# Finding the biaxial strain in the (001) plane at which TaVO5 (C2/m) reaches a target density

The question is at which biaxial strain in the (001) plane the density of TaVO5 (C2/m) reaches 4.32 g/cm³, within 0.01 g/cm³. This can be answered with calculations using PET-OMat-S in UPET. Of all the settings one might want, only -1, 0, +1 and +2 % can actually be computed.

A first run at 0 % comes out at 4.39 g/cm³. The value so far is too high. Since stretching a crystal usually lowers its density, the next setting to try is +1 %, which gives 4.35 g/cm³.

Drawing a straight line through the last two points puts the target near +1.7 %. I used +2 %, the closest available setting, and got 4.32 g/cm³. This result is close enough to 4.32 g/cm³, and the search ends after three runs.